Picking one of the crystals that contain magnesium by its minimum direct gap

The goal is a minimum direct gap of 3.34 eV, within 0.10 eV. The candidates are 14 crystals that contain magnesium. We calculate them one after the other with PBE, using ABINIT.

Earlier calculations provide one more number per candidate, the mean nearest-neighbour distance. See the table.

| candidate | structure | mean nearest-neighbour distance (Å) |
|---|---|---|
| Mg2HfTiO6 | Fm-3m | 2.11 |
| CaMgS2 | R-3m | 2.70 |
| MgCd2Te3 | P6_3mc | 2.85 |
| MgCO3 | R-3c | 1.46 |
| Mg2ZnS3 | Immm | 2.58 |
| MgZnTe2 | P-4m2 | 2.72 |
| Mg3CdTe4 | P-43m | 2.83 |
| Mg2AsI | R3m | 2.63 |
| MgCN2 | R-3m | 1.48 |
| Mg2Te3C2O3 | C2 | 1.69 |
| Mg3CdS4 | P-43m | 2.48 |
| MgTiO3 | R3c | 1.90 |
| MgO | P6_3/mmc | 2.03 |
| MgTe2 | Pa-3 | 2.86 |

Among crystals that contain magnesium, the minimum direct gap is mostly smaller where the mean nearest-neighbour distance is larger. This is known from earlier results. We choose candidates with it in mind.

Candidate 1 is MgCd2Te3. We get a minimum direct gap of 1.02 eV. The value is below the target. So the next crystal should have a smaller mean nearest-neighbour distance. Mg2HfTiO6 has 2.11 Å, and it gives 1.17 eV. This falls short. We try MgCO3, with a smaller mean nearest-neighbour distance of 1.46 Å. It gives 5.70 eV. We draw a straight line through the last two results. It points to a mean nearest-neighbour distance of about 1.80 Å. The closest remaining crystal is MgTiO3 (1.90 Å). Its result is 3.65 eV. A straight line through the last two results reaches the target at a mean nearest-neighbour distance of about 1.97 Å. The nearest remaining candidate is MgO, with 2.03 Å. We get 3.30 eV. The search ends here, after five runs. This is the crystal we looked for.